## Screening of crystals that contain manganese by elastic constant C44

Among 9 crystals that contain manganese, the one with an elastic constant C44 of 36.09 GPa, within 5.00 GPa, was sought. The elastic constant C44 was calculated for one candidate at a time with r2SCAN in GPAW 26.7.0. Values of the formation energy, obtained in earlier calculations, are available for all candidates and are listed below.

| candidate | formation energy (eV/atom) |
|---|---|
| MnGa2 (P4/mmm) | -0.1704 |
| MnAl2 (P4/mmm) | -0.1745 |
| MnCo2Si (Heusler) | -0.4932 |
| Mn3Pb (Cu3Au type) | 0.1962 |
| MnAg3 (Cu3Au type) | 0.0760 |
| MnCo2Ge (Heusler) | -0.2883 |
| MnPt3 (Cu3Au type) | -0.4909 |
| MnAu2Sn (Heusler) | -0.1207 |
| MnPd2Sn (Heusler) | -0.5219 |

Earlier results for crystals that contain manganese show that those with a higher formation energy mostly have a lower elastic constant C44. This relation was used to guide the choice of candidates.

The first candidate is MnPt3, whose elastic constant C44 was calculated as 113.34 GPa. This result is too high, so a candidate with a higher formation energy was taken next: MnAu2Sn, with a formation energy of -0.1207 eV/atom. It gave 24.86 GPa. According to a linear estimate, a formation energy of about -0.1677 eV/atom is required. The nearest candidate left is MnGa2, at -0.1704 eV/atom, which gave 53.28 GPa. The search was concluded without a match. On the basis of the results obtained and the rule by which the search was guided, the sought crystal would be expected to have a formation energy between -0.1704 eV/atom and -0.1207 eV/atom, but none of the remaining untried candidates falls in that range. The closest value found was that of MnAu2Sn, at 24.86 GPa.